The aim is to find which of 14 crystals of space group R3m that contain sulfur has an effective electron mass of 0.75 mₑ, within 0.02 mₑ, calculating one candidate at a time with PBE+D3(BJ) in VASP.

Earlier calculations already provide band gap for all candidates, summarised in this table.

```
candidate      band gap (eV)
GaS                    1.527
InBi2SbS6              0.626
Sb2TeS2                0.548
Bi2Sb2Te2Se3S          0.475
WS2                    0.916
W2SeS3                 0.854
La4Te3S3               0.878
InBi3Se3S3             0.459
In4SeS3                0.571
Al4Se3S                1.199
InSb3S6                0.421
BiSbTeS2               0.910
Bi2Sb2Se3S3            0.324
K4PbCS                 0.989
```

In earlier results for crystals of space group R3m that contain sulfur, band gap and effective electron mass mostly rise together: a larger band gap goes with a larger effective electron mass. This guides the choice. Starting with W2SeS3, the calculation gives 0.53 mₑ. Since the result is too low, K4PbCS is chosen next for its larger band gap of 0.989 eV, and it gives 1.81 mₑ. From the last two results, a straight line points to a band gap of about 0.877 eV. Closest to that is La4Te3S3, with 0.878 eV, which gives 0.74 mₑ. This crystal is the one that was looked for, and the search ends here.